We looked for a crystal with an elastic constant C12 of 8.85 GPa, give or take 0.60 GPa, among 13 crystals of space group P-3m1. Candidates were calculated one by one with PBE+D3(BJ) in VASP 6.6.1. The table below lists the mean nearest-neighbour distance of each candidate, as found in earlier calculations.

| candidate | mean nearest-neighbour distance (Å) |
|---|---|
| Sn3PbI8 | 3.19 |
| GaInTeSe | 2.64 |
| SnBi2Sb2Te7 | 3.07 |
| SbTe | 3.02 |
| ZrHf3Se8 | 2.67 |
| HfSnTe4 | 2.91 |
| HfTiS4 | 2.48 |
| Sb2S3 | 2.70 |
| ZrTiSe4 | 2.62 |
| Hf2Se3S | 2.62 |
| Hf3Se2S4 | 2.56 |
| Li2MgO2 | 1.95 |
| NbTeSe | 2.66 |

Among crystals of space group P-3m1, a larger mean nearest-neighbour distance has mostly gone with a lower elastic constant C12 in earlier results, and the search uses that as a guide.

A first calculation for Sb2S3 gives an elastic constant C12 of 31.44 GPa.

The result is above the target, so the next candidate should have a larger mean nearest-neighbour distance. Sn3PbI8, with 3.19 Å, comes out at 8.68 GPa.

This crystal is the one we were after, and the search ends.